Finding the share of Se replaced by S that gives BiSbTe2Se (R3m) a chosen lattice parameter a

At which share of Se replaced by S does the lattice parameter a of BiSbTe2Se (R3m) reach 7.269 Å, within 0.003 Å? Calculations with MACE-MPA-0+D3(BJ) in MACE answer this. The available settings are 0, 33.3, 66.7 and 100 %, and no others can be run.

Starting at 66.7 %, the calculation gives 7.293 Å.

The value is too high. With only one run the direction is unknown, so the next run is at 100 %. It gives 7.267 Å. This is within the tolerance. The search is complete.